This search concerns NbAlBr2N2 (Pm). We want the biaxial strain in the (100) plane at which its band gap is 0.969 eV, within 0.009 eV. All runs use PBE+D3(BJ) in VASP 6.6.1. Only the settings -0.5, 0, +0.5 and +1 % can be used for the runs.

The search starts at 0 %, with a result of 1.036 eV.
Too high. With only one run, the direction is unknown. So we try −0.5 % next and get 0.966 eV.
This is close enough to 0.969 eV. We stop after two runs.
By interpolation between the runs, the value 0.969 eV lies at about −0.479 %.